Among 11 crystals of space group Fd-3m, one with an effective electron mass of 0.26 mₑ, within 0.03 mₑ, was sought by calculating candidates in sequence with VASP and PBE. Earlier calculations give the band gap for every candidate, as shown below.

| candidate | band gap (eV) |
|---|---|
| CsAlS2 | 1.8 |
| Ca2Ta2O7 | 2.3 |
| HfS2 | 0.7 |
| Ta2Zn2O7 | 1.6 |
| WN2 | 0.7 |
| Sr2Ta2O7 | 1.6 |
| SrSnSe2 | 1.5 |
| La2Ti2O7 | 2.8 |
| Sc2Ti2O7 | 2.3 |
| Lu2Hf2O7 | 2.7 |
| Nb2Pb2O7 | 1.1 |

In earlier results for crystals of space group Fd-3m, those with a larger band gap mostly had a larger effective electron mass. I relied on this when choosing the next candidate.

A first calculation for Lu2Hf2O7 gave 0.52 mₑ.

This is too high, so I turned to a crystal with a smaller band gap: Ca2Ta2O7, whose band gap is 2.3 eV. It gave 0.72 mₑ.

The result for Ca2Ta2O7 moved away from the target, against the rule of thumb, so the band gap is not all that counts. To bring the value down, I chose SrSnSe2, whose band gap is smaller at 1.5 eV. Its result was 0.26 mₑ.

That places the crystal within the tolerance, and the search among the candidates ended there.